We determine the biaxial strain in the (0001) plane at which the band gap of WMoTe3S (P3m1) reaches 0.375 eV to within 0.020 eV, using rev-vdW-DF2 calculations performed with VASP. Calculations could be carried out only at -2, -1, 0 and +2 %.

The first run, at 0 %, gives 0.232 eV. Because the value is too low and one run alone does not reveal which way to proceed, a second calculation at -2 % is carried out. It returns 0.473 eV. A straight line through the last two runs reaches the target at approximately -1.2 %. The nearest available setting, -1 %, gives 0.389 eV. This falls within the tolerance, and the search is accordingly concluded.